Searching indium-doped crystals for a target substitution energy

Among 14 indium-doped crystals, we look for one with a substitution energy of 3.1 eV within 0.1 eV. PET-OMat-S calculations in UPET 0.3.1 handle one candidate after the other. The table below shows the distance to the site's neighbours of each candidate, as found in earlier calculations.

| candidate | crystal structure | defect | mean distance to neighbours (Å) |
|---|---|---|---|
| MgZnAl4O8 | Cm | In-doped, cell of 28 atoms | 2.20 |
| CdBr2 | – | In-doped, sheet, cell of 36 atoms | 2.76 |
| Co4Si3Ge | R3 | In-doped, cell of 32 atoms | 2.66 |
| ZnCdSnO4 | Imma | In-doped, cell of 28 atoms | 2.22 |
| ZnGaAu | P-62m | In-doped, cell of 27 atoms | 2.85 |
| Ge | R-3 | In-doped, cell of 32 atoms | 2.75 |
| Mg3Zn2O5 | Immm | In-doped, cell of 50 atoms | 2.20 |
| Al5GaAs6 | P3m1 | In-doped, cell of 48 atoms | 2.61 |
| Mg3Pb3SeS5 | P3m1 | In-doped, cell of 48 atoms | 2.92 |
| Ge7Sn | P3m1 | In-doped, cell of 32 atoms | 2.62 |
| Y3Ti3Al2C2 | P4mm | In-doped, cell of 30 atoms | 3.19 |
| LiGeB4 | Pmmm | In-doped, cell of 24 atoms | 2.60 |
| NiPtSi | P-62m | In-doped, cell of 27 atoms | 2.73 |
| ZnSnSb2 | I-42d | In-doped, cell of 32 atoms | 2.85 |

Among indium-doped crystals, a larger distance to the site's neighbours mostly goes with a lower substitution energy, according to earlier results. The search uses this to pick candidates. The search begins with In-doped Y3Ti3Al2C2, which gives -0.2 eV. Since the value is too low, we move to a smaller distance to the site's neighbours and calculate In-doped MgZnAl4O8 (2.20 Å), which yields 3.1 eV. This is the crystal the search looks for, so the search stops.